At which biaxial strain in the (001) plane does the in-plane stress of SrLi2Nb2O7 (I4/mmm) reach 3.24 GPa, within 0.60 GPa? This question is answered by calculations with PET-OMat-S in UPET. The setup permits calculations at -2, -1, +1 and +2 %, and no other values can be chosen.

At -1 %, the calculation yields -3.20 GPa. Because the current value is too low and more stretching needs more tensile stress, the setting is moved accordingly. The run at +2 % gives 5.70 GPa.

According to a straight line through the last two points, the target lies at roughly +1.2 %. At +1 %, the nearest available setting, the value is 2.95 GPa. The result falls within the tolerance, and the search stops after three runs.